# Picking a crystal with a set electron affinity from films with (110) faces

Which of these 12 films with (110) faces has an electron affinity of 3.342 eV, give or take 0.050 eV? One candidate at a time, LDA calculations in CP2K answer that. Earlier calculations give the band gap of every candidate, listed below.

```
candidate,crystal structure,film,band gap (eV)
PbS(110),rock salt,8.3 Å,1.02
ZrNiSn(110),half-Heusler,4.3 Å,0.26
In2SbAs(110),I-42d,6.7 Å,0.15
ZnTe(110),zinc blende,12.8 Å,1.79
Pb5SeS4(110),I4/mmm,8.8 Å,0.72
Ga2Cu2Te3Se(110),–,"8 Å, Se at the surface",0.97
Si(110),diamond,"5.8 Å, H-capped",1.46
InAs(110),zinc blende,6.5 Å,0.31
TiSnS4(110),Imma,10.0 Å,0.76
GaN(110),zinc blende,8.0 Å,1.54
Sn(110),diamond,"4.6 Å, H-capped",1.62
GaAgSe2(110),I-42d,6.3 Å,1.26
```

Going by earlier results for films with (110) faces, those with a larger band gap mostly have a smaller electron affinity. This guides which one to try.

A first run on Ga2Cu2Te3Se(110) yields 4.053 eV.

That is too high, so a crystal with a larger band gap comes next: Sn(110), whose band gap is 1.62 eV. It gives 3.294 eV.

Close enough: this is the crystal that was wanted.